At which biaxial strain in the (001) plane would the in-plane stress of Si3GeC2 (Cm) come to 2.29 GPa, within 0.40 GPa? This was determined by LDA calculations in CP2K. Runs were possible only at the following settings: -1.5, -0.75, +0.75 and +1.5 %.

The first run, at -0.75 %, gave -2.22 GPa. At this point the result was too low. It is known that more stretching needs more tensile stress. The search therefore moved to +0.75 %, which gave 2.08 GPa. The tolerance was met at this point, and the search ended.